Out of 10 films that contain sulfur, one is sought whose ionisation energy equals 5.09 eV within 0.05 eV. The ionisation energy is computed candidate by candidate with HSE03 in VASP 6.6.1. The crystal structures were relaxed beforehand with PBEsol. For each candidate, earlier calculations provide the band gap. They are summarised below.

| candidate | crystal structure | film | band gap (eV) |
|---|---|---|---|
| Zn2TeS(11-20) | P3m1 | 4.0 Å | 3.692 |
| CdPbSeS(11-20) | R3m | 4.1 Å | 2.463 |
| LiScS2(11-20) | P-6m2 | 17.4 Å | 2.024 |
| Zn5TeSe2S2(100) | Imm2 | 8.0 Å | 2.305 |
| Cd2SnPb2S5(11-20) | R3m | 8.0 Å | 1.844 |
| Zn3BeSeS3(11-20) | P3m1 | 3.7 Å | 4.283 |
| Bi2SO2(100) | I4/mmm | 3.8 Å | 2.329 |
| MgHg2SeS2(100) | I-4m2 | 6.3 Å | 1.712 |
| Pb5TeSe2S2(11-20) | R-3m | 8.6 Å | 1.483 |
| SnS(010) | Pnma | 6.0 Å | 0.940 |

Among films that contain sulfur, the band gap and the ionisation energy mostly rise together, according to earlier results. The search uses this relation.

Bi2SO2(100) is calculated first. The result is 5.42 eV.

This result is too high. A crystal with a smaller band gap is taken next. This is Cd2SnPb2S5(11-20), with a band gap of 1.844 eV, and it gives 5.11 eV.

This is the crystal that was looked for. No further candidate needs to be examined.